### A target band gap among crystals with the zinc-blende structure

The task is to find a crystal with a band gap of 3.60 eV, within 0.10 eV, among 10 crystals with the zinc-blende structure. Each candidate is calculated separately with PBE in the unnamed code.

We know the mean atomic mass of all candidates beforehand. It is given in the table.

| candidate | mean atomic mass (u) |
|---|---|
| CeC | 76 |
| GdO | 87 |
| BeSe | 44 |
| BeMo | 52 |
| KNb | 66 |
| BaS | 85 |
| SrO | 52 |
| KH | 20 |
| HfB | 95 |
| MnSb | 88 |

Among crystals with the zinc-blende structure, a higher mean atomic mass has in earlier results mostly gone together with a smaller band gap. The search draws on this tendency.

For SrO, the first candidate, the calculation yields 2.48 eV. This is too low, so a crystal with a lower mean atomic mass comes next. It is BeSe, with a mean atomic mass of 44 u, and it gives 2.67 eV. The next candidate, KH, has a lower mean atomic mass of 20 u, since the last result was too low. It gives 3.64 eV. With this result the target is met within the tolerance. This crystal is the answer, and the search took three runs.